The share of Ta replaced by V that gives TaS2 (single layer) a chosen mean nearest-neighbour distance

For TaS2 (single layer), the mean nearest-neighbour distance depends on share of Ta replaced by V. The aim is a value of 2.4866 Å, within 0.0060 Å. The calculations are done with SevenNet-0 in SevenNet. The settings at which a calculation may be performed are restricted to 0, 33.3, 66.7 and 100 %.

The first result is 2.3620 Å. It comes from the run at 100 %. The first run used a setting at one end of the range. Its result was too low. Only settings on one side remain. The next run uses 33.3 %. It gives 2.4295 Å. The result came closer to the target. The next run moves further, to 0 %. It yields 2.4826 Å. This result is within the tolerance. In total the search used three runs.